Finding a given maximum zone-centre phonon frequency without LO shift among crystals of space group P-3m1

The question is which of 11 crystals of space group P-3m1 has a maximum zone-centre phonon frequency without LO shift of 827.7 cm⁻¹, within 20.0 cm⁻¹. The maximum zone-centre phonon frequency without LO shift is calculated with LDA in SIESTA, one candidate at a time. Values of the mean nearest-neighbour distance from earlier calculations are available for all candidates and are shown below.

```
candidate  mean nearest-neighbour distance (Å)
TiVN2                                   2.0666
ZrTi2N3                                 2.1333
Al6Ni2Ru                                2.4219
Al6Co2Ni                                2.4025
Pb2Bi2Se5                               2.9554
BSbN2                                   1.8425
K2PtC2                                  2.0798
BSbAs2                                  2.3143
BaNa2S2                                 2.8464
ZrHfSe4                                 2.6585
In3Ir2                                  2.6993
```

Earlier results for crystals of space group P-3m1 point to a tendency for the maximum zone-centre phonon frequency without LO shift to be lower when the mean nearest-neighbour distance is larger, and the search makes use of this.

The calculation for In3Ir2, the first candidate, yields a maximum zone-centre phonon frequency without LO shift of 214.4 cm⁻¹. That is too low, so a crystal with a smaller mean nearest-neighbour distance is chosen next: BSbAs2, whose mean nearest-neighbour distance is 2.3143 Å. It gives 815.2 cm⁻¹. The result lies within the allowed deviation from the target, and this crystal ends the search.